Search over thickness of a film with (11-20) faces for a wanted mean nearest-neighbour distance of Al2CS (R3m)

The aim of this search is to find the thickness of a film with (11-20) faces at which the mean nearest-neighbour distance of Al2CS (R3m) reaches 1.9576 Å, within 0.0030 Å. Each setting is checked by a calculation with PBEsol in VASP. The available settings are 5.1, 6.8, 8.5 and 10.2 Å, and runs at any other setting are not possible.

A first calculation at 6.8 Å yields 1.9434 Å.

The value lies below the target. Since one run alone does not reveal the direction, a second run is made at 10.2 Å, which gives 1.9655 Å.

With the target enclosed by the runs at 6.8 Å and 10.2 Å, a setting in between, 8.5 Å, is chosen next. It gives 1.9582 Å.

The result is within the tolerance, so the workflow accepts it and stops the search.